# Reaching a target mean nearest-neighbour distance for GeBi4Te7 (P-3m1) by adjusting the biaxial strain in the (0001) plane

Our task concerns GeBi4Te7 (P-3m1). We look for the biaxial strain in the (0001) plane at which its mean nearest-neighbour distance is 3.0583 Å, within 0.0030 Å. The calculations use rev-vdW-DF2 and run in Quantum ESPRESSO 7.5. Only the following settings can be chosen for a run: -3, -1.5, 0, +1.5 and +3 %.

First we try 0 %. We obtain 3.0828 Å. The current value is too high. Here the physics helps, since stretching a crystal usually moves its atoms apart. The next setting is therefore −1.5 %. It gives 3.0677 Å. Let us use a straight line through the last two results. It suggests about −2.4 %. The closest setting we can run is −3 %. The result there is 3.0527 Å. No setting hits the target this time. The neighbours −3 % and −1.5 % give results on either side of 3.0583 Å. Neither is within the tolerance. The nearer one is −3 %, at 3.0527 Å. If we join the two results with a straight line, it reaches the target at about −2.4 %.